Transverse strain of MgZnO2 (R-3m) as a function of strain along [11-20] under uniaxial stress

Rigid-ion Morse calculations in LAMMPS locate the strain along [11-20] under uniaxial stress that gives MgZnO2 (R-3m) a transverse strain of 0.24 %, within 0.03 %. We can run calculations only at -1, -0.5, +0.5 and +1 %.

At −0.5 %, the first run yields 0.12 %. The current result is too low, and a crystal that is stretched in one direction usually shrinks across it. The search therefore tries −1 % next and obtains 0.25 %. That meets the target of 0.24 % within the tolerance, and the search stops. Interpolating between the runs, exactly 0.24 % would occur at about −0.962 %.